Candidates from a set of 14 crystals of three elements are calculated one at a time with LDA in ABINIT 10.8.3, until one shows a band gap of 2.34 eV within 0.20 eV.

We collect the mean nearest-neighbour distance of the candidates, taken from earlier calculations, in the following table.

| candidate | mean nearest-neighbour distance (Å) |
|---|---|
| ZrMoC2 (P-6m2) | 2.19 |
| Sr3ZnO4 (Pm-3m) | 2.45 |
| Li8TiO6 (P6_3cm) | 1.87 |
| ScInN2 (I-42d) | 2.09 |
| HfRuTe (half-Heusler) | 2.67 |
| B3Sb2As (P3m1) | 2.14 |
| Hf3TiO8 (Pmmm) | 2.01 |
| Al3InO6 (R3) | 1.88 |
| TiSi2O6 (C222) | 1.62 |
| ZrCoSb (half-Heusler) | 2.59 |
| CuPdSb2 (P-3m1) | 2.65 |
| Al2CuAg (R3m) | 2.58 |
| ZrSnO4 (Cmmm) | 2.06 |
| BaSrAl8 (Cmmm) | 2.78 |

We rely on earlier results for crystals of three elements, in which a larger mean nearest-neighbour distance mostly accompanies a smaller band gap, to select among the candidates.

A first calculation for Sr3ZnO4 gives 0.00 eV.

To bring the value up, we select Al3InO6, whose mean nearest-neighbour distance of 1.88 Å is smaller, and obtain 3.94 eV.

The last two results place the target at a mean nearest-neighbour distance of about 2.11 Å on a straight line. Nearest among the remaining crystals is ScInN2 (2.09 Å), which gave 1.99 eV.

The straight line through the last two results meets the target at a mean nearest-neighbour distance of about 2.05 Å, so ZrSnO4, with 2.06 Å, comes next. It gives 2.23 eV.

The result identifies this crystal as the one sought.